Search over thickness of a film with (001) faces for a target minimum direct gap in BaO2 (I4/mmm)

We run SIESTA 5.4.2 with PW91 at several values of the thickness of a film with (001) faces until the minimum direct gap of BaO2 (I4/mmm) lies within 0.02 eV of 2.53 eV. We restrict the calculations to the settings 3.5, 6.9, 10.4 and 13.8 Å, since the setup admits no others.

We begin with a run at 6.9 Å. It gives 2.64 eV.

This is too high, and one run does not show which way to go, so we make a second run at 3.5 Å. It gives 2.95 eV.

Since the last step worsens the result, we cross to 10.4 Å and find 2.54 eV.

With this result inside the tolerance around the target of 2.53 eV, the search concludes after three runs.

The table below lists all runs described above, in the order in which we make them.

| thickness (Å) | minimum direct gap (eV) |
|---|---|
| 6.9 | 2.64 |
| 3.5 | 2.95 |
| 10.4 | 2.54 |